Goal: find, among 8 crystals that contain indium, a crystal whose formation energy is −0.6086 eV/atom give or take 0.1000 eV/atom. Method: MACE-MPA-0+D3(BJ), code: MACE 0.3.16, one crystal per run. Before starting, it helps to have the volume per atom of each candidate at hand. These values come from earlier calculations:

| candidate | volume per atom (Å³) |
|---|---|
| AlGa2In3As3P3 (P31m) | 24.3 |
| AlIn2P3 (Cc) | 23.9 |
| Hf2In2O7 (C2/m) | 15.3 |
| InAgTeS (P1) | 28.6 |
| ScGa2InO6 (Cm) | 11.9 |
| GaInCu2S4 (I-4) | 19.7 |
| Sr2NbInO6 (Fm-3m) | 14.0 |
| In4SeS3 (R3m) | 27.9 |

For crystals that contain indium, earlier results show a formation energy that is mostly higher where the volume per atom is larger. We let this guide which candidate to try.

Our first calculation is for Sr2NbInO6: −2.7654 eV/atom.

To bring the value up we choose a larger volume per atom: AlGa2In3As3P3 has 24.3 Å³ and gives −0.2373 eV/atom.

Fitting a straight line to the last two results gives an estimated volume per atom of 22.8 Å³. AlIn2P3, at 23.9 Å³, is the best match left. It yields −0.3121 eV/atom.

That is too high, so next we take a crystal with a smaller volume per atom: GaInCu2S4, whose volume per atom is 19.7 Å³. It gives −0.5994 eV/atom.

That is within the tolerance, so this is the crystal we were looking for.